Search over biaxial strain in the (001) plane for a set volume per atom of Hf3SnO8 (Amm2)

Question: at which biaxial strain in the (001) plane does the volume per atom of Hf3SnO8 (Amm2) reach 11.3 Å³, within 0.1 Å³? Calculations with LDA in VASP are used to find out. We can set up runs at 0, +1.2, +2.4 and +3.6 % and at no other setting.

At +1.2 % the result is 10.9 Å³. Stretching a crystal usually gives it more volume. With the value too low, that points to +2.4 % as the next setting. Result: 11.1 Å³. The last two runs, joined by a straight line, put the target near +3.6 %. Next is +3.6 %, the nearest available, with 11.3 Å³. That is within the tolerance of the target, so the search stops here.